## Tuning the density of CsTlP2S6 (Imm2) by biaxial strain in the (100) plane

This search concerned the biaxial strain in the (100) plane needed for CsTlP2S6 (Imm2) to reach a density of 3.776 g/cm³, within 0.010 g/cm³. The density was calculated with PET-OMAD-S, using UPET. Only the settings -2.4, -1.2, 0, +1.2 and +2.4 % were available for the runs.

The first run, at 0 %, gave 3.655 g/cm³.

The result up to this point had been too low. As stretching a crystal usually lowers its density, -1.2 % lay on the side that should correct this, and it gave 3.735 g/cm³.

The result had moved towards the target but fell short, and the next run, at -2.4 %, gave 3.808 g/cm³.

Although the target of 3.776 g/cm³ fell between the results for the neighbouring settings -2.4 % and -1.2 %, both missed it by more than the tolerance. The best of them was -2.4 %, which gave 3.808 g/cm³. A linear estimate put the target at about -1.9 %.